The aim of this part of the work was to locate the share of Sb replaced by As for which the formation energy of AlGa2InSb4 (Cm) equals -0.1509 eV/atom within a tolerance of 0.0090 eV/atom. The calculations were carried out with LDA in GPAW 26.7.0. Since runs are possible only at 0, 25, 50, 75 and 100 %, the answer is restricted to these values.

We began at 75 %, where the calculation yields -0.2544 eV/atom. The result lies below the target. Because one run alone does not indicate the direction of change, we carried out a second calculation at 50 %, which yields -0.2095 eV/atom. A straight line through the last two results reaches the target at about 17 %. The nearest available setting is 25 %, which gives -0.1484 eV/atom. The result is thus within the tolerance, and the search concluded after three runs in total.